The task is to identify, among 10 crystals of space group Pm-3, one with a minimum optical phonon frequency of 90.8 cm⁻¹ within 4.0 cm⁻¹. Calculations with PET-MAD-S 1.6 in UPET are carried out for one candidate at a time.

Earlier calculations provide the volume per atom for every candidate, as set out in the following table.

```
candidate,volume per atom (Å³)
Nb6AlAs,17.3
Ti7Ir,16.4
Lu6AuHg,24.5
Lu6InAu,24.8
Ti6AuIr,16.1
AlMo6Sn,15.9
Ta7Ir,17.5
Nb6AlPb,18.4
IrW7,15.8
Nb6AlIn,18.2
```

The choice among the candidates draws on earlier results for crystals of space group Pm-3, in which those with a larger volume per atom mostly have a lower minimum optical phonon frequency. The first candidate is Ti6AuIr, whose minimum optical phonon frequency comes out as 111.3 cm⁻¹. As the value is too high, the search moved to a larger volume per atom, taking Nb6AlIn (18.2 Å³). The outcome was 85.7 cm⁻¹. A straight line through the last two results places the target at a volume per atom of about 17.8 Å³. Of the remaining candidates, Ta7Ir comes nearest, at 17.5 Å³, and it gave 88.8 cm⁻¹. This crystal is therefore the one sought, and the search is concluded after three runs.